**Change in volume per atom among point defects in crystals that contain mercury**

Using MACE-MPA-0 in MACE 0.3.16, we calculate the change in volume per atom of 13 point defects in crystals that contain mercury one by one until we find a change in volume per atom of 0.94 % within 0.20 %.

From earlier calculations we have the following values of distance to the site's neighbours for the candidates.

| candidate | crystal structure | defect | mean distance to neighbours (Å) |
|---|---|---|---|
| HgTe | zinc blende | 6.25% Sb | 3.04 |
| HgGeN2 | P3m1 | 11.1% Li | 2.11 |
| ZnHgSe2 | R3m | Ga-doped, cell of 28 atoms | 2.47 |
| Cu2HgSiTe4 | I-42m | Zn-doped, cell of 32 atoms | 2.70 |
| Al2HgS4 | spinel | Tl-doped, cell of 28 atoms | 2.54 |
| ZnHgTeSe | R3m | In-doped, cell of 28 atoms | 2.83 |
| KHgAs | P6_3/mmc | Ga-doped, cell of 24 atoms | 2.53 |
| HgPd | P4/mmm | 5% Au | 2.98 |
| MgHgTe2 | I-42d | As-doped, cell of 40 atoms | 2.60 |
| HgPt5P | P4/mmm | Au-doped, cell of 28 atoms | 2.92 |
| Ag2HgSiSe2S2 | C2 | Te-doped, cell of 32 atoms | 2.55 |
| Cd3HgS4 | Amm2 | Ga-doped, cell of 32 atoms | 2.34 |
| CdHgTeS | Pmm2 | Bi-doped, cell of 32 atoms | 2.91 |

Among point defects in crystals that contain mercury, a larger distance to the site's neighbours has so far mostly gone with a larger change in volume per atom. This guides the choice of the next candidate.

The first candidate is Ga-doped KHgAs, and its change in volume per atom comes out as -1.12 %. As the value falls short of the target, the next candidate is chosen with a larger distance to the site's neighbours. This is Bi-doped CdHgTeS (2.91 Å), which yields 1.58 %. Fitting a straight line to the last two results points to a distance to the site's neighbours of about 2.82 Å. The nearest candidate left is In-doped ZnHgTeSe with 2.83 Å, and we find 2.39 %. The value for In-doped ZnHgTeSe departs from the target, contrary to the guide. The distance to the site's neighbours is evidently not the only thing that matters, so we keep searching. Because the last result is too high, the search moves to a crystal with a smaller distance to the site's neighbours, namely Te-doped Ag2HgSiSe2S2 (2.55 Å). The result is 1.27 %. That is too high, so the next candidate has a smaller distance to the site's neighbours: Tl-doped Al2HgS4, with 2.54 Å. It gives 0.90 %. The search ends here, since this is the crystal we wanted.